## Finding the share of Ge replaced by Si at which GeO2 (rutile) attains a chosen effective electron mass

I sought the share of Ge replaced by Si at which the effective electron mass of GeO2 (rutile) reaches 0.247 mₑ within 0.010 mₑ, using RPBE calculations in SIESTA. The crystal structures were relaxed beforehand with PBEsol. Calculations can be carried out only at the following settings: 0, 25, 50, 75 and 100 %.

I began at 100 % and obtained 0.485 mₑ. Starting from an extreme setting gave a value that was too high. With every remaining setting on one side, 75 % was tried next, and the result was 0.456 mₑ. The last step moved in the right direction but not far enough, so I went on to 25 %, which gave 0.310 mₑ. A straight line through the last two runs reaches the target at about 3 %. The nearest available setting is 0 %, which gave 0.242 mₑ. With this value inside the tolerance, I stopped the search after four runs in total.

All runs described above are collected below in the order in which they were made.

```
share replaced (%)  electron mass (mₑ)
100                              0.485
75                               0.456
25                               0.310
0                                0.242
```